Looking among point defects in crystals that contain oxygen for one with a given substitution energy

Which of these 13 point defects in crystals that contain oxygen has a substitution energy of 3.367 eV, give or take 0.200 eV? One candidate at a time, PBEsol calculations in GPAW 26.7.0 answer that. Earlier calculations give the change in volume per atom of every candidate, listed below.

```
candidate    crystal structure                      defect  change in volume (%)
Ba3Sr3P4O16               C2/m  Cl-doped, cell of 26 atoms                  13.4
GeO2                  P4_2/mnm  In-doped, cell of 24 atoms                   5.0
Cu2O                     Pn-3m  Zn-doped, cell of 24 atoms                  -0.3
ZnSiH2O4                    Pm  Sb-doped, cell of 32 atoms                   7.7
Zn2Co3O8                P6_3mc  Cu-doped, cell of 26 atoms                  -0.5
NaCNO                      R3m   P-doped, cell of 32 atoms                   6.1
Al2CoO4                 spinel  Au-doped, cell of 28 atoms                   3.3
ScAlCu2O4                P-3m1   N-doped, cell of 32 atoms                   0.2
NaFeO2                P4_12_12  Ni-doped, cell of 32 atoms                  -0.6
Mg3Zn5O8                    Pm   F-doped, cell of 32 atoms                   2.0
MgZnO2                    P3m1  Fe-doped, cell of 36 atoms                   0.3
SiGeO4                    Cmmm  Cl-doped, cell of 24 atoms                  14.5
ZrO2                  P4_2/nmc  Nb-doped, cell of 24 atoms                  -0.8
```

To pick the next candidate, it helps that earlier results for point defects in crystals that contain oxygen show the substitution energy mostly rising with the change in volume per atom: a larger change in volume per atom tends to mean a higher substitution energy.

I began with Cu-doped Zn2Co3O8 and got a substitution energy of 2.084 eV.

Too low. Moving to a larger change in volume per atom, the next candidate is F-doped Mg3Zn5O8 at 2.0 %, giving 0.433 eV.

That moved away from the target for F-doped Mg3Zn5O8, so the rule based on change in volume per atom clearly has limits. With the last result too low, Cl-doped Ba3Sr3P4O16 follows (change in volume per atom 13.4 %, which is larger), and it gives 4.512 eV.

That is too high, so a crystal with a smaller change in volume per atom comes next: Sb-doped ZnSiH2O4, whose change in volume per atom is 7.7 %. It gives 4.943 eV.

Here Sb-doped ZnSiH2O4 breaks the rule of thumb, moving away from the target, so more than change in volume per atom matters. To bring the value down, Au-doped Al2CoO4 is next, as its change in volume per atom is smaller (3.3 %). The result is 3.183 eV.

It falls within the tolerance, so the crystal has been found.